**Finding the share of In replaced by Al that gives InN (wurtzite) a chosen Poisson's ratio**

Suppose we need the Poisson's ratio of InN (wurtzite) to be 0.292, within 0.004. We find the share of In replaced by Al that achieves this by calculating with PBEsol in VASP at one setting after another. The available settings are 0, 25, 50, 75 and 100 %. Any answer therefore has to be one of these values.

At 100 %, the starting point, the calculation yields 0.253.

We started at the edge of the range of settings. That result was too low, which left only the settings on one side as candidates. Of these, 50 % came next, with a result of 0.294.

At 50 % we get 0.294, close enough to 0.292, so the search ends after two runs.